**Finding the strain along [0001] under uniaxial stress that gives Ga2CS (R3m) a chosen volume per atom**

We want to know at which strain along [0001] under uniaxial stress the volume per atom of Ga2CS (R3m) comes to 16.55 Å³, allowing a deviation of 0.03 Å³. Calculations with PBE in ABINIT 10.8.3 give the answer. The runs can only be made at the following settings: -2, -1, 0, +1 and +2 %.

As a starting point, we take 0 %. The result is 16.60 Å³. At this point the value is too high. It is known that stretching a crystal usually gives it more volume, so the search moves to -2 %. The result there is 16.35 Å³.

One result at -2 % and one at 0 % enclose the target. The next step is -1 %, between them, with a result of 16.47 Å³. No available setting meets the tolerance. The neighbouring settings -1 % and 0 % give results on either side of 16.55 Å³, and of these 0 % comes closest with 16.60 Å³. Interpolating linearly between them, the target would be reached at about -0.4 %.